# How the strain along [100] under uniaxial stress sets the volume per atom of Al2SbAs (C222)

Using UPET 0.3.1 with PET-OMat-S, we search for the strain along [100] under uniaxial stress at which the volume per atom of Al2SbAs (C222) equals 26.541 Å³ to within 0.020 Å³. Keep in mind that runs are possible at -4.5, -3, -1.5 and 0 % and at no other settings.

At 0 %, the first calculation yields 26.678 Å³. The result is too high. Physics helps with the next choice here: stretching a crystal usually gives it more volume. Following this, we move to -1.5 %, which gives 26.537 Å³. This value is close enough to the target, so the search is finished. Between the runs, a value of exactly 26.541 Å³ would be expected at roughly -1.46 %.